The search ran over 11 crystals that contain bismuth, looking for a maximum zone-centre phonon frequency without LO shift of 137.06 cm⁻¹ within 30.00 cm⁻¹. Candidates were calculated one after another with MACE-MPA-0 in MACE.

The table below gave the mean nearest-neighbour distance for every candidate, taken from earlier calculations.

```
candidate    structure  mean nearest-neighbour distance (Å)
Sr2MgBiO6        Fm-3m                                2.235
BaLaBiH8            C2                                2.288
Sc2TiBiO6           R3                                2.053
ZrWBi2O8            C2                                2.030
La2ScBiO6        Fm-3m                                2.245
TaBiSe4           Cmmm                                2.615
KTiBiO4         P4/nmm                                2.124
GeBiSbSe4        I-4m2                                2.852
Ge2BiSb3Te8       C222                                3.003
NiSnBi2O6           Cm                                2.050
Au3Bi            Fm-3m                                3.010
```

The choice was guided by earlier results for crystals that contain bismuth, where those with a larger mean nearest-neighbour distance mostly had a lower maximum zone-centre phonon frequency without LO shift.

1. The search began with Sc2TiBiO6, at 563.03 cm⁻¹.
2. That was too high, so the next crystal had a larger mean nearest-neighbour distance. It was TaBiSe4, with 2.615 Å, and it gave 215.76 cm⁻¹.
3. From the last two results, a straight line gave about 2.742 Å as the mean nearest-neighbour distance to aim for. Among the remaining crystals GeBiSbSe4 was closest, at 2.852 Å, and it gave 137.98 cm⁻¹.

That matched 137.06 cm⁻¹, which made this the crystal we had been after.